**A target band gap among crystals of four elements**

Target: a band gap of 0.9 eV, with a tolerance of 0.1 eV. Candidates: 11 crystals of four elements. Each is calculated in turn with LDA in the unnamed code. The mean atomic masses of all candidates are available beforehand and listed here:

<table>
<tr><th>candidate</th><th>mean atomic mass (u)</th></tr>
<tr><td>Sr2TaNO3 (Immm)</td><td>59.7</td></tr>
<tr><td>LaRuPO (P4/nmm)</td><td>71.7</td></tr>
<tr><td>CaFeSi2O6 (C2/c)</td><td>24.8</td></tr>
<tr><td>SrTaNO2 (Pm)</td><td>62.9</td></tr>
<tr><td>AlSiCN (P3m1)</td><td>20.3</td></tr>
<tr><td>ZnCu2GeS4 (I-42m)</td><td>49.2</td></tr>
<tr><td>LiZnPS4 (I-4)</td><td>33.1</td></tr>
<tr><td>KCSN (Pbcm)</td><td>24.3</td></tr>
<tr><td>LaTiO2N (Imma)</td><td>46.6</td></tr>
<tr><td>SrLaAlO4 (I4mm)</td><td>45.4</td></tr>
<tr><td>LaRuAsO (P4/nmm)</td><td>82.7</td></tr>
</table>

The choice is guided by earlier results for crystals of four elements, where a higher mean atomic mass mostly went along with a smaller band gap.

First up is ZnCu2GeS4, which gives 0.5 eV. That's too low, so next is a crystal with a lower mean atomic mass: SrLaAlO4, at 45.4 u. It gives 2.9 eV. The linear estimate from the last two results points to a mean atomic mass near 48.6 u. The nearest remaining crystal is LaTiO2N (46.6 u), which gives 0.9 eV. That matches the target within the tolerance. This crystal is the one we were looking for.